### Finding the biaxial strain in the (0001) plane that gives BaSr2Cl6 (P-6) the wanted minimum direct gap

Question: which biaxial strain in the (0001) plane brings the minimum direct gap of BaSr2Cl6 (P-6) to 5.245 eV, within 0.020 eV? We use SCAN calculations in GPAW to find out. Structure relaxation was a separate step. It used another method, r2SCAN. You can run the calculation at -4.5, -3, -1.5 and 0 %, but at no other setting.

At −3 %, the first run gives 5.388 eV.

This is too high. One run does not show which way to go. So we make a second run at −1.5 %. It gives 5.253 eV.

That meets the target of 5.245 eV. No more runs are needed.